Which of these 14 crystals that contain gallium comes to a Debye temperature of 325 K, within 20 K? Each is calculated in turn with AM05 using SIESTA. Below, the mean atomic mass is listed for each candidate. These values are already known.

| candidate | mean atomic mass (u) |
|---|---|
| Ga2CdS4 (I-4) | 54.30 |
| GaAlSb2 (R3m) | 85.06 |
| LiGa (Fd-3m) | 38.33 |
| Ga2CdO4 (I-4) | 45.12 |
| AlGaIn2As4 (P-42m) | 78.25 |
| Mg2GaAgTe4 (I-42m) | 92.08 |
| GaCuO2 (R-3m) | 41.32 |
| NaGa2AgTe4 (I-4) | 97.59 |
| ScGaN2 (R-3m) | 35.67 |
| GaAs (wurtzite) | 72.32 |
| GaN (wurtzite) | 41.87 |
| GaCu6Sb (Pmm2) | 71.59 |
| GaBN2 (P-4m2) | 27.14 |
| GaSb (wurtzite) | 95.74 |

Within crystals that contain gallium, earlier results link a higher mean atomic mass to a lower Debye temperature in most cases. This points the search to the next candidate.

We begin with Mg2GaAgTe4. Its Debye temperature comes out as 176 K.

The result is below the target. We turn to GaAs, whose mean atomic mass is lower at 72.32 u, and obtain 330 K.

That settles the search: this crystal is the one wanted.